# Target linear thermal expansion coefficient at 300 K among crystals that contain hydrogen

Among 13 crystals that contain hydrogen, a crystal with a linear thermal expansion coefficient at 300 K of 6.2 ×10⁻⁶/K, within 1.0 ×10⁻⁶/K, is sought. Each candidate is calculated in turn with PBEsol using VASP.

The table lists the bulk modulus of the candidates, as obtained in earlier calculations.

| candidate | bulk modulus (GPa) |
|---|---|
| Cs2HF (P4/mmm) | 17.13 |
| BaSr2Al3Si3H3 (R3) | 54.24 |
| GaHO2 (Pmn2_1) | 161.33 |
| Sr3Ga3Si2GeH3 (R3) | 54.50 |
| Sr2H2BrCl (P4mm) | 39.65 |
| CaGeBH (P3m1) | 80.33 |
| Ba2RuH6 (Fm-3m) | 45.17 |
| LuTiH4 (P4/mmm) | 119.09 |
| BaSr2Al3Ge3H3 (R3) | 51.86 |
| Na2HF (P4/mmm) | 35.75 |
| BaGaGeH (P3m1) | 49.28 |
| Mg2RuH6 (Fm-3m) | 81.59 |
| Hf3TiH8 (I4/mmm) | 153.54 |

The choice of candidates follows a trend seen in earlier results for crystals that contain hydrogen, where a higher bulk modulus mostly goes with a smaller linear thermal expansion coefficient at 300 K.

The calculation for CaGeBH, chosen first, gives a linear thermal expansion coefficient at 300 K of 10.2 ×10⁻⁶/K. The result is too high. The next candidate, LuTiH4, has a higher bulk modulus (119.09 GPa) and gives 5.7 ×10⁻⁶/K. The search ends here, since this crystal meets the target within the tolerance.